# Identification of a crystal with a specified minimum direct gap among crystals of space group R3

Among 8 crystals of space group R3, a crystal with a minimum direct gap of 1.72 eV (tolerance 0.09 eV) was sought. Each candidate was calculated in turn with rev-vdW-DF2 in VASP.

The mean atomic mass of each candidate was already known and is listed below.

<table>
<tr><th>candidate</th><th>mean atomic mass (u)</th></tr>
<tr><td>MgHf2GeO6</td><td>54.99</td></tr>
<tr><td>SnPbI6</td><td>135.91</td></tr>
<tr><td>Hf3Se5S</td><td>106.93</td></tr>
<tr><td>SnPb3O6</td><td>83.63</td></tr>
<tr><td>ScAlCl6</td><td>35.58</td></tr>
<tr><td>NbSn2BiO6</td><td>63.53</td></tr>
<tr><td>ZrTiPtSe6</td><td>89.78</td></tr>
<tr><td>WSiSnO6</td><td>47.40</td></tr>
</table>

For crystals of space group R3, earlier results indicated that the minimum direct gap was mostly smaller where the mean atomic mass was higher. The search made use of this. The initial candidate, SnPbI6, yielded a minimum direct gap of 0.64 eV. The value was below the target. Hf3Se5S followed, with a lower mean atomic mass of 106.93 u, and yielded 1.20 eV. A linear estimate from the last two results placed the target near a mean atomic mass of 80.02 u. The closest remaining candidate, SnPb3O6 at 83.63 u, returned 1.74 eV. This crystal fulfilled the target, 1.72 eV, and the search ended after three runs.